To find where the volume per atom of Ni (hcp) equals 10.530 Å³ within 0.020 Å³, we vary the biaxial strain in the (10-10) plane and calculate each setting with MACE-MPA-0 in MACE 0.3.16. We compute this quantity only at -3, -2, -1 and 0 %.

A first calculation at 0 % gives 10.897 Å³. Because stretching a crystal usually gives it more volume and the present value is too high, we choose −2 % as the next setting. It gives 10.658 Å³. A straight line through the last two runs reaches the target at about −3.1 %. The nearest available setting, −3 %, gives 10.543 Å³. The result meets the tolerance, and no further runs are needed.